# Searching films that contain sulfur for a wanted ionisation energy

Here is the question. Which of these 9 films that contain sulfur has an ionisation energy of 4.871 eV, within 0.070 eV? We calculate the ionisation energy one candidate at a time, with HSE06 in VASP. All structures had already been relaxed with PBEsol. The values here were calculated on those structures. We start from what earlier calculations give us. That is the band gap of every candidate, listed below.

| candidate | crystal structure | film | band gap (eV) |
|---|---|---|---|
| Pb2SeS(11-20) | P3m1 | 6.3 Å | 0.98 |
| ZrHfS4(010) | P2_1/m | 5.6 Å | 1.53 |
| Pb4Se3S(110) | P4/mmm | 9.1 Å | 1.26 |
| ScInTeS(11-20) | – | 7 Å, Te at the surface | 1.40 |
| PdSeS(100) | Pca2_1 | 5.8 Å | 1.50 |
| Hf2Ti2SO7(100) | – | 8 Å, S at the surface | 4.31 |
| RbAuS(100) | – | 10 Å, Au at the surface | 2.91 |
| Zn3CdHgS5(11-20) | R3m | 7.8 Å | 2.72 |
| NaBS2(010) | P2_1/c | 8.2 Å | 3.26 |

For films that contain sulfur, a larger band gap mostly goes with a higher ionisation energy. That is what earlier results show. So it guides which candidate we pick.

1. Take ZrHfS4(010) first. It gives 5.499 eV.
2. The value is above the target. Next comes a crystal with a smaller band gap: Pb2SeS(11-20), at 0.98 eV. Its result is 4.920 eV.

That is close enough to the target. This crystal is the one, and it took two runs to find.